## Searching films that contain titanium for a target work function

The question is which of 15 films that contain titanium has a work function of 4.1 eV, within 0.1 eV. The work function is calculated with r2SCAN in VASP, one candidate at a time.

The following table collects the mean nearest-neighbour distance of each candidate from earlier calculations.

```
candidate        crystal structure    film  mean nearest-neighbour distance (Å)
ZrTiSi4(010)                   P-1  15.1 Å                                2.485
Hf2TiC3(10-10)               P-3m1   5.5 Å                                2.069
TiRhAs(110)           half-Heusler   6.2 Å                                2.469
Ti4VN5(001)                   Immm  14.8 Å                                2.058
TiMo3N2(010)                  Imm2   8.4 Å                                2.067
Ti2Cu(100)                  I4/mmm   5.8 Å                                2.679
TiRu(110)                CsCl type  10.8 Å                                2.603
HfTiCN(110)                 P4/mmm  11.0 Å                                2.136
TiPdGe(10-10)                P-62m  18.9 Å                                2.551
ZrTiNbN3(010)                 Imm2   8.8 Å                                2.146
TiTa2C3(001)                  Immm   9.3 Å                                2.155
TiAu4(110)                    I4/m  13.7 Å                                2.786
Ti2NiIrSi2(100)             Pmn2_1   3.7 Å                                2.401
TiTaC(11-20)                  P3m1   4.6 Å                                2.048
TiMoC(100)                   I-4m2   4.2 Å                                2.052
```

Among films that contain titanium, a larger mean nearest-neighbour distance mostly goes with a larger work function, according to earlier results. The search uses this trend to pick the next candidate.

For TiRu(110), the first candidate, the result is 4.6 eV. Since the result exceeds the target, the next choice is Ti2NiIrSi2(100), whose mean nearest-neighbour distance of 2.401 Å is smaller. It yields 4.6 eV. With the result above the target, the search moves to a smaller mean nearest-neighbour distance and takes ZrTiNbN3(010) (2.146 Å), which gives 2.6 eV. This is too low, so a crystal with a larger mean nearest-neighbour distance is next: TiTa2C3(001), with 2.155 Å. It gives 4.0 eV. This is the crystal sought, and the search ends.